The task is to identify, from 13 crystals of space group Cmmm, a crystal whose maximum zone-centre phonon frequency without LO shift equals 724.19 cm⁻¹ within 20.00 cm⁻¹. I proceed candidate by candidate, calculating the maximum zone-centre phonon frequency without LO shift with r2SCAN in VASP 6.6.1.

Earlier calculations provide the mean nearest-neighbour distance of every candidate, and I collect them here.

| candidate | mean nearest-neighbour distance (Å) |
|---|---|
| ZrHf3O8 | 2.180 |
| BiSbO4 | 2.046 |
| Ga3AlN4 | 2.075 |
| ScAlIn2N4 | 2.188 |
| ZrSi | 2.731 |
| AlWS4 | 2.351 |
| Si3SnO8 | 1.804 |
| HfW | 2.853 |
| TaAl3 | 2.726 |
| SnSiO4 | 1.833 |
| VW | 2.634 |
| InAsO4 | 1.877 |
| VMo | 2.612 |

To choose among the candidates, I rely on a trend seen in earlier results for crystals of space group Cmmm: where the mean nearest-neighbour distance is larger, the maximum zone-centre phonon frequency without LO shift is mostly lower.

The first candidate is VW, with a maximum zone-centre phonon frequency without LO shift of 276.39 cm⁻¹. Too low. The next choice is therefore Ga3AlN4, with a smaller mean nearest-neighbour distance of 2.075 Å. Its result is 698.17 cm⁻¹. From the last two results, a linear estimate gives a mean nearest-neighbour distance of about 2.041 Å for the target. The candidate left with the closest mean nearest-neighbour distance is BiSbO4 (2.046 Å), and it gives 715.86 cm⁻¹. I stop here, since this crystal meets the target of 724.19 cm⁻¹.